## Matching a required formation energy within crystals that contain carbon

The question is which of 10 crystals that contain carbon has a formation energy of -0.746 eV/atom, within 0.050 eV/atom. I calculate the formation energy with PBEsol in VASP 6.6.1, one candidate at a time.

From earlier calculations I already have the volume per atom of every candidate. They are listed here.

```
candidate          volume per atom (Å³)
LaNbC2 (R-3m)                      14.2
Ta2VCN2 (P3m1)                     10.2
Na2PdC2 (P-3m1)                    17.9
Ti2WCN2 (P3m1)                      9.7
Si6GeC (Cm)                        17.4
FeNiC2O6 (R-3)                      9.1
Si5Pb3C4 (P3m1)                    17.0
Ti3V2CN4 (R3m)                      9.0
Nb2MoCN2 (I4/mmm)                  10.4
TaWC2 (P-3m1)                      10.9
```

For crystals that contain carbon, earlier results link a larger volume per atom to a higher formation energy in most cases. That guided which candidate I took.

For Ta2VCN2, the first candidate, I get -0.969 eV/atom. Below the target, so next comes TaWC2, whose volume per atom is larger at 10.9 Å³. It gives -0.117 eV/atom. A straight line through the last two points gives a target volume per atom of roughly 10.4 Å³. Among those left, Nb2MoCN2 is closest at 10.4 Å³, and its result is -0.775 eV/atom. This crystal meets the criterion, so I stopped after three runs.